Runs with MACE-MPA-0 in MACE are made on 10 crystals of space group C2, one candidate at a time, to find one with a volume per atom of 32.324 Å³ to within 0.700 Å³. The mean atomic mass is available for all the candidates, as follows.

```
candidate      mean atomic mass (u)
Li4SiCO6                       13.7
Si3Ge5Sn2                      68.5
Ti2Cr6CN3                      38.5
Na8TiSn3O12                    32.5
Zr6TiGeO16                     38.5
Zn6Te5Se                       92.4
Mg3Zn2HgO6                     41.7
K2FeCoSe4                      63.6
HfSiGe2O8                      40.0
Sn4Pb6Te6Se3S                 137.6
```

The choice is steered by earlier results for crystals of space group C2, in which mean atomic mass and volume per atom mostly rise together, a higher mean atomic mass going with a larger volume per atom.

First up is Na8TiSn3O12, which gives 12.338 Å³. The value falls short, so we pick Sn4Pb6Te6Se3S, with a higher mean atomic mass of 137.6 u. Result: 32.130 Å³. This crystal is the one sought, and the search ends.